This search covers 13 crystals that contain molybdenum. The goal is a formation energy of -0.21 eV/atom within 0.04 eV/atom, and we calculate candidates one at a time using r2SCAN+D3(BJ) in GPAW 26.7.0.

From earlier calculations, the mean nearest-neighbour distance is already known for every candidate:

```
candidate   structure  mean nearest-neighbour distance (Å)
NbMoSe4         P-6m2                                2.560
TaMoTe2Se2       P3m1                                2.626
Ta2WMoS8         Pmm2                                2.421
Mo2Te3Se           Pm                                2.659
NbMo3Se8         Pmm2                                2.535
ReMoTe2Se2       P3m1                                2.581
ReMoSe4            Cm                                2.500
MoS2              R3m                                2.400
MoSeS            P3m1                                2.445
Nb3MoSeS7        P3m1                                2.463
WMoTe4         Pmn2_1                                2.732
W2Mo2Se3S5         Cm                                2.429
NbMoTeSe3        P3m1                                2.594
```

In earlier results for crystals that contain molybdenum, the ones whose mean nearest-neighbour distance is larger mostly have a formation energy that is higher, so the mean nearest-neighbour distance is a useful guide here. First up is NbMoSe4, with a formation energy of -0.86 eV/atom. Below the target. WMoTe4 has a larger mean nearest-neighbour distance, 2.732 Å, and gives -0.22 eV/atom. That fits the target of -0.21 eV/atom, so this crystal is the answer.